### Finding the biaxial strain in the (001) plane at which Ge2OF2 (C2/m) reaches a target minimum direct gap

At which biaxial strain in the (001) plane does the minimum direct gap of Ge2OF2 (C2/m) come to 3.197 eV, within 0.006 eV? This was determined from vdW-DF-cx calculations in SIESTA. Within this study, runs can be made at -1.5, -1, -0.5 and 0 % and at no other setting.

The first run, at −0.5 %, gives 3.274 eV. Being too high, the result alone does not indicate the way to go, so we tried 0 % next and obtained 3.311 eV. A straight line through the last two runs reaches the target at about −1.54 %. The nearest available setting, −1.5 %, gives 3.194 eV. No further settings were tried, as this value falls within the tolerance. The search thus required three runs.